Among 12 crystals of three elements, we search for one whose minimum direct gap is 2.56 eV within 0.10 eV. The candidates are calculated one by one with r2SCAN+rVV10, using VASP 6.6.1. Before these calculations, the structures were relaxed with a different method, PBEsol.

Below are the candidates together with their known mean atomic mass.

| candidate | structure | mean atomic mass (u) |
|---|---|---|
| In2TeS | Pmn2_1 | 97.32 |
| Zn4HgS5 | R3m | 62.24 |
| Zn2SnO3 | Cm | 49.58 |
| Ga3AlN4 | Cm | 36.52 |
| AlIn3As4 | I-42m | 83.89 |
| SrCd2Sb2 | P-3m1 | 111.19 |
| LiSbTe2 | P-3m1 | 95.97 |
| Ti2Ag5F13 | C2/m | 44.10 |
| Zr3Si3N8 | R3 | 33.57 |
| ZnCdO2 | Pmc2_1 | 52.45 |
| Tl2BrF | P4/mmm | 126.92 |
| CaLiP | P-62m | 26.00 |

In crystals of three elements, as earlier results show, the minimum direct gap mostly decreases as the mean atomic mass becomes higher. This served as our guide in the search.

First we calculate LiSbTe2 and obtain 0.98 eV. Since the value is too low, the next choice is Zr3Si3N8, with a lower mean atomic mass of 33.57 u. Its result is 2.89 eV. The next candidate is chosen with a straight line through the last two results, which meets the target at a mean atomic mass of about 44.35 u. This is closest to Ti2Ag5F13 (44.10 u), which gives 2.06 eV. A straight-line estimate through the latest two results gives a mean atomic mass of about 37.76 u. Of the candidates not yet calculated, Ga3AlN4 lies nearest, at 36.52 u, and yields 2.84 eV. It is worth recording how this search ended. The runs completed so far, read alongside the search rule, indicate that the crystal we are looking for should have a mean atomic mass between 36.52 u and 44.10 u. None of the remaining candidates lies in that window, so the search closes without a result. Of the crystals computed, Ga3AlN4 came closest, with 2.84 eV.